# Which of the crystals that contain carbon has the wanted effective electron mass

We search 11 crystals that contain carbon for one with an effective electron mass of 0.54 mₑ. A deviation of up to 0.02 mₑ is accepted. Each candidate is calculated in turn with LDA in SIESTA. The following table lists the band gap of the candidates. Each value is taken from earlier calculations.

| candidate | structure | band gap (eV) |
|---|---|---|
| NaZnCO3F | P-6m2 | 2.29 |
| HfSi2C3 | P6_3mc | 0.86 |
| B2CS | R3m | 0.83 |
| Sb2CO5 | Imm2 | 0.96 |
| Cs2PdC2 | P-3m1 | 1.65 |
| GeSn6C5 | P31m | 0.35 |
| ZnCN2 | R-3m | 1.91 |
| K2PdC2 | P-3m1 | 1.44 |
| SrCN2 | R-3m | 3.10 |
| Mg2ZnC3N6 | C2/m | 2.75 |
| GeC | zinc blende | 1.67 |

We use a rule from earlier results for crystals that contain carbon. In these crystals, the effective electron mass mostly rises with the band gap. So a larger band gap points to a larger effective electron mass.

We start with GeC. The calculation gives 0.33 mₑ. Since the result is too low, the next candidate has a larger band gap. It is NaZnCO3F, whose band gap is 2.29 eV. The calculation gives 0.43 mₑ. A straight line through the last two results puts the target at a band gap of about 2.97 eV. Among the remaining candidates, SrCN2 comes nearest, at 3.10 eV. It gives 0.55 mₑ. The result lies within the tolerance. So this is the crystal sought.